Among 9 crystals of space group Imm2, which one has a volume per atom of 30.7 Å³, to within 0.8 Å³? Candidates are calculated one after the other with PBE in the unnamed code. The following table lists the candidates and their known mean atomic mass.

```
candidate,mean atomic mass (u)
LuYAl2O6,41.38
Al2GaAsP2,43.43
Al2InP3,43.62
Si3Sn2,64.33
HfTiMoO6,46.48
Cd5TeSe3S,95.86
Cd2HgTe2Se,126.60
Mg3CdHgSe5,78.08
ZrNb2Ru2N5,54.92
```

The selection of candidates is guided by earlier results for crystals of space group Imm2, in which a higher mean atomic mass mostly goes with a larger volume per atom.

For Cd2HgTe2Se, the first crystal considered, the calculation gives 34.3 Å³. As the result is too high, a candidate with a lower mean atomic mass is taken next. For Mg3CdHgSe5 (78.08 u), the calculation gives 28.2 Å³. A straight line through the last two results places the target at a mean atomic mass of about 97.97 u. Of the remaining candidates, Cd5TeSe3S comes closest, at 95.86 u, and gives 30.2 Å³. This crystal is therefore the one sought, and the search ends after three runs.